## Biaxial strain in the (001) plane as a handle on the volume per atom of Cd2SeSO8 (Pm)

The question here is which biaxial strain in the (001) plane brings the volume per atom of Cd2SeSO8 (Pm) to 13.66 Å³, with a tolerance of 0.03 Å³. The runs were done with SevenNet-0 in SevenNet 0.13.0. Keep in mind that runs can be done only at -1, 0, +1 and +2 %.

Starting at 0 %, we get 13.74 Å³.

The value so far is too high. Since stretching a crystal usually gives it more volume, the next run uses −1 %, which gives 13.61 Å³. Neither −1 % nor 0 % gives a result within the tolerance, although the target of 13.66 Å³ lies between them and no setting lies between the two. Of these, −1 % is closest, with 13.61 Å³. Drawing a straight line between the two results, the target would be reached at about −0.6 %.